We search 11 films with (10-10) faces for an ionisation energy of 5.0 eV, allowing 0.1 eV. One candidate at a time is calculated with PBEsol in VASP 6.6.1. Previous calculations supply the band gap for all candidates. They are collected in the following table.

| candidate | crystal structure | film | band gap (eV) |
|---|---|---|---|
| Ga3P2N(10-10) | – | 10 Å, N at the surface | 0.8 |
| MgS(10-10) | wurtzite | 13.9 Å | 3.2 |
| Zn6As3BrCl2(10-10) | P31m | 6.2 Å | 1.4 |
| Sn(10-10) | P6_3/mmc | 8.0 Å, H-capped | 0.6 |
| AlAgO2(10-10) | P6_3/mmc | 7.5 Å | 1.1 |
| ScGa2InO6(10-10) | P-3m1 | 11.5 Å | 1.9 |
| AlGaCu2O4(10-10) | P-3m1 | 7.6 Å | 0.9 |
| MgZn5O6(10-10) | P31m | 9.7 Å | 1.5 |
| LaScO3(10-10) | P6_3/mmc | 12.9 Å | 2.9 |
| InP(10-10) | wurtzite | 3.6 Å | 1.7 |
| Zn3TeSe2(10-10) | – | 10 Å, Te at the surface | 1.1 |

Among films with (10-10) faces, a larger band gap mostly goes with a higher ionisation energy, as earlier results show. The search uses this to pick candidates.

The first candidate is Zn6As3BrCl2(10-10), with an ionisation energy of 5.4 eV. Too high, so we move to a smaller band gap. For AlGaCu2O4(10-10), with 0.9 eV, the result is 5.0 eV. Its value matches the target of 5.0 eV within the tolerance, so this is the crystal we were looking for.